Finding the share of In replaced by Al that gives In4Sb3N (P-43m) the wanted mean nearest-neighbour distance

Here's a search for the share of In replaced by Al at which In4Sb3N (P-43m) has a mean nearest-neighbour distance of 2.359 Å (tolerance 0.009 Å). All runs are rev-vdW-DF2, done in CP2K 2026.2. We can only run at 0, 25, 50, 75 and 100 %, which means the closest match among those is the best we can report.

The first setting tried is 100 %, which gives 2.269 Å. Since the first run used an extreme setting and its value was too low, the search can only move one way from there. The next run, with 50 %, gave 2.340 Å. A straight line through the last two runs hits the target at about 37 %. The nearest setting available is 25 %, which gives 2.363 Å. That's within the tolerance, so the search is done.